Finding the right biaxial strain in the (110) plane for a chosen mean nearest-neighbour distance in LaAs (rock salt)

At which biaxial strain in the (110) plane does the mean nearest-neighbour distance of LaAs (rock salt) reach 3.0500 Å, within 0.0020 Å? Calculations with PBE in VASP 6.6.1 can answer this. Runs were possible at a fixed set of settings only. These were -1.5, -1, -0.5 and 0 %.

At −1 %, the calculation gives 3.0652 Å. It is known that stretching a crystal usually moves its atoms apart. With the value too high, the search turns to −1.5 %. The result there is 3.0498 Å. This is close enough to the target of 3.0500 Å. The search stops after two runs. To hit 3.0500 Å exactly, the setting would be roughly −1.494 %, judging by interpolation between the runs.